**Tuning the volume per atom of Nb2MoO8 (Cmm2) by biaxial strain in the (001) plane**

To establish the biaxial strain in the (001) plane that gives Nb2MoO8 (Cmm2) a volume per atom of 14.41 Å³, within 0.03 Å³, a series of WC calculations is run in SIESTA. Calculations are available only at 0, +1, +2 and +3 %.

Starting at +1 %, the calculation gives 14.17 Å³.

So far the result is too low. It is known that stretching a crystal usually gives it more volume. The search therefore moves to +2 %, and the result there is 14.39 Å³.

This is within the tolerance of the target, and the search ends here.